At what strain along [0001] under uniaxial stress does the volume per atom of Al3Ga2As2P3 (R3m) reach 22.24 Å³, to within 0.02 Å³? We answer this with PBE calculations in VASP. Calculations are available only at 0, +0.75, +1.5 and +2.25 %, so the answer has to be one of these settings.

A first calculation at 0 % yields 21.93 Å³. Because stretching a crystal usually gives it more volume and the current value is too low, the search moves to +0.75 %. The result there is 22.03 Å³. From a straight line through the two latest points, the target should lie at roughly +2.32 %. A run at +2.25 %, the nearest setting to this, yields 22.24 Å³. The result is therefore acceptable and no further runs are needed.